Calculations with PBE (VASP 6.6.1) were used to establish which pressure brings the density of MgZnW2O8 (P2) to 7.57 g/cm³, with a tolerance of 0.03 g/cm³. Only the settings 0, 4, 8 and 12 GPa were accessible in the calculations.

The first run, at 0 GPa, gives 7.12 g/cm³. Because pressure raises the density, a result that is too low points to 8 GPa as the next setting. That run gives 7.50 g/cm³.

Since the previous step helped but fell short, 12 GPa is tried next and gives 7.67 g/cm³. Between the adjacent settings 8 GPa and 12 GPa the results enclose 7.57 g/cm³ without either lying within the tolerance. A linear estimate between them gives about 9.6 GPa. The closest of the computed results is 7.50 g/cm³, obtained for 8 GPa.